### Finding the thickness of a film with (010) faces that gives TiO2 (Pnma) the wanted minimum direct gap

The question here is at which thickness of a film with (010) faces the minimum direct gap of TiO2 (Pnma) reaches 5.261 eV, within 0.030 eV. I answer it with calculations using HSE06 in VASP. These calculations start from structures relaxed earlier with PBE. The calculations can be set up at 3.8, 5.7, 7.5 and 9.4 Å, and at no other settings.

First run: at 7.5 Å, the value is 4.855 eV. The value is too low, but one point does not show the direction. I try 5.7 Å next, which gives 5.059 eV. That moved toward the target without reaching it. Going further, to 3.8 Å, gives 5.247 eV. The target of 5.261 eV is now met within the tolerance, so the search ends after three runs.